This page records a search for the biaxial strain in the (001) plane that brings the band gap of WSnO5 (Pm) to 0.46 eV (tolerance 0.01 eV), using PBEsol in GPAW 26.7.0. Runs are possible at -1, -0.5, 0, +0.5 and +1 % and at no other settings.

At -0.5 % the result is 0.37 eV. Too low so far. With only one point the direction is unclear, so the second run is at -1 %, giving 0.46 eV. This lies within the tolerance, which ends the search after two runs.